This search covers 12 crystals that contain lead. We seek an effective electron mass of 0.27 mₑ within 0.03 mₑ. Each candidate is calculated in turn with GLLB-SC in GPAW. Structural relaxation was done separately, with PBEsol. For each candidate, the band gap is known from earlier calculations. The values are as follows.

| candidate | band gap (eV) |
|---|---|
| BaPbTe2 (P4/mmm) | 2.13 |
| BaTi2PbO6 (Pmc2_1) | 3.64 |
| CdPbF4 (P4/mmm) | 5.23 |
| Zn5PbTe5Se (P3m1) | 0.76 |
| Nb2PbO6 (R3) | 4.78 |
| MgPbSe2 (R-3m) | 1.49 |
| MgPbS2 (Pmmn) | 2.12 |
| HgPb5Te5S (Cm) | 1.28 |
| CdGePbTe4 (I-4) | 0.57 |
| CdPbS2 (P-4m2) | 2.21 |
| TlPbBrCl2 (Pmma) | 3.90 |
| CdPb5Te6 (C2/m) | 0.62 |

The choice follows a trend from earlier results for crystals that contain lead: where the band gap is larger, the effective electron mass is mostly larger. For MgPbS2, the first candidate, the effective electron mass is 0.32 mₑ. This is too high, so a crystal with a smaller band gap is next: MgPbSe2, with 1.49 eV. It gives 0.28 mₑ. This is the crystal sought. In total, two runs were made.